At what share of P replaced by Sb is the formation energy of TaNbAs2P2 (Cm) equal to −0.5692 eV/atom, within 0.0100 eV/atom? We settle this with PBEsol calculations in VASP. Only the settings 0, 25, 50, 75 and 100 % can actually be computed here.

We start at 75 % and get −0.4165 eV/atom.

This lies above the target. To see which way the value moves, we run at 50 % as well and get −0.4831 eV/atom.

A straight line through the last two runs reaches the target at about 18 %. The nearest available setting is 25 %, and it gives −0.5665 eV/atom.

That is within the tolerance, so the search ends here after three runs.